The question addressed here is at which thickness of a film with (111) faces the minimum direct gap of BaCl2 (fluorite) comes to 5.12 eV within 0.02 eV. Calculations with PBE in Quantum ESPRESSO provide the answer. Runs can be carried out at 4.3, 8.5, 12.8 and 17.1 Å, and at no other setting.

Starting at 12.8 Å, the calculation returns 5.47 eV. As the value exceeds the target and the direction of change is not yet known, a further run at 4.3 Å is made. It yields 5.13 eV. The result therefore matches the target of 5.12 eV within the tolerance, and no further runs are needed.